One candidate at a time, the volume per atom of 9 crystals of space group P31m is calculated with PBEsol in Quantum ESPRESSO until one comes to 11.88 Å³, within 0.50 Å³. Each candidate's mean atomic mass is available in advance, as listed here.

```
candidate       mean atomic mass (u)
AlGa5P6                           47
YSc3Al3In2N9                      37
Al2Ga3InN6                        38
MgZn5O6                           37
Zn2Be3CdTe3Se3                    74
Cd5SnO6                           65
AlGa5As6                          69
AlGa5N6                           38
AlGa5Sb6                          92
```

Trend from earlier results, limited to crystals of space group P31m: higher mean atomic mass, mostly larger volume per atom. Candidates are picked accordingly.

The first candidate is Zn2Be3CdTe3Se3, with a calculated volume per atom of 23.07 Å³.

Too high. The next choice is Al2Ga3InN6, whose mean atomic mass is lower at 38 u. It yields 11.63 Å³.

It matches the target of 11.88 Å³. Search complete after two runs.